### A search among crystals of space group R3m for a given maximum zone-centre phonon frequency without LO shift

Which of 9 crystals of space group R3m has a maximum zone-centre phonon frequency without LO shift of 322.21 cm⁻¹, to within 20.00 cm⁻¹? To answer this, candidates are calculated one after another with MACE-MPA-0+D3(BJ), using MACE.

The volume per atom of each candidate is known from earlier calculations and is listed below.

| candidate | volume per atom (Å³) |
|---|---|
| MgZn4O5 | 12.11 |
| BaSrZr2O6 | 14.88 |
| Y2ScInN4 | 13.20 |
| GaSe | 24.58 |
| ZrSnPb2O6 | 14.49 |
| LiBrO3 | 16.58 |
| CaMgPBr | 23.83 |
| Sc2Te2Se | 26.64 |
| MoS2 | 17.51 |

Earlier results for crystals of space group R3m show that those with a larger volume per atom mostly have a lower maximum zone-centre phonon frequency without LO shift, and this guides the choice of candidates.

The search started from Sc2Te2Se, for which the calculated maximum zone-centre phonon frequency without LO shift is 247.35 cm⁻¹.

As the value is too low, the search moved to a smaller volume per atom, taking GaSe (24.58 Å³). The outcome was 292.48 cm⁻¹.

From a linear estimate through the last two points, a volume per atom of about 23.22 Å³ is expected to meet the target. CaMgPBr, with 23.83 Å³, lies closest, and it gave 322.13 cm⁻¹.

CaMgPBr, with a result of 322.13 cm⁻¹, fulfils the target, and the search is complete.